# A formation energy to order: picking from crystals that contain nitrogen

Among 11 crystals that contain nitrogen, we look for one whose formation energy is -1.4218 eV/atom, give or take 0.0400 eV/atom, using WC in SIESTA 5.4.2 to calculate one candidate after another.

The following table lists the volume per atom of the candidates, known from earlier calculations.

```json
[
  {"candidate": "YScAlInN4", "structure": "P2/m", "volume per atom (Å³)": 11.684},
  {"candidate": "ScInN2", "structure": "R-3m", "volume per atom (Å³)": 11.999},
  {"candidate": "AlGa2InAs2N2", "structure": "Pm", "volume per atom (Å³)": 17.752},
  {"candidate": "HfTiNbN3", "structure": "P3m1", "volume per atom (Å³)": 10.536},
  {"candidate": "Hf3Ti4N7", "structure": "C2/m", "volume per atom (Å³)": 10.364},
  {"candidate": "Zr2TiMo2N5", "structure": "R-3m", "volume per atom (Å³)": 10.604},
  {"candidate": "YN", "structure": "rock salt", "volume per atom (Å³)": 14.390},
  {"candidate": "HfMoN2", "structure": "P-6", "volume per atom (Å³)": 11.523},
  {"candidate": "ZrNb5N6", "structure": "Cmmm", "volume per atom (Å³)": 10.856},
  {"candidate": "HfTaNbN3", "structure": "P3m1", "volume per atom (Å³)": 10.884},
  {"candidate": "HfTaVN3", "structure": "P3m1", "volume per atom (Å³)": 10.235}
]
```

Earlier results for crystals that contain nitrogen show that those with a larger volume per atom mostly have a higher formation energy. This guides the choice of the next candidate. The search starts with HfTaVN3, whose formation energy turns out to be -1.5783 eV/atom. That is too low, so the next candidate should have a larger volume per atom: HfTaNbN3, at 10.884 Å³. It gives -1.6080 eV/atom. The result for HfTaNbN3 moved away from the target, against the rule of thumb, so volume per atom is not all that counts. The search continues. Since the result is too low, the search turns to YScAlInN4, whose volume per atom is larger at 11.684 Å³. Its result is -1.3940 eV/atom. This crystal meets the target, and the search stops here.